Finding the biaxial strain in the (0001) plane that gives K5AgSe3 (P-62m) the wanted band gap

Goal: find the biaxial strain in the (0001) plane that brings the band gap of K5AgSe3 (P-62m) to 1.08 eV, give or take 0.01 eV. Method: PBE+D3(BJ), code: CP2K. Calculations can be done at -1.5, -0.75, 0, +0.75 and +1.5 %, and at no other setting.

Starting point: 0 %, which gives 1.18 eV. That is too high, and a single run does not tell us which way to go, so we make a second run at -1.5 %. It gives 1.23 eV.

The value moved away from the target, so we switch sides and run at +1.5 %. The result is 1.08 eV. This is close enough to the target of 1.08 eV, and the search stops after three runs.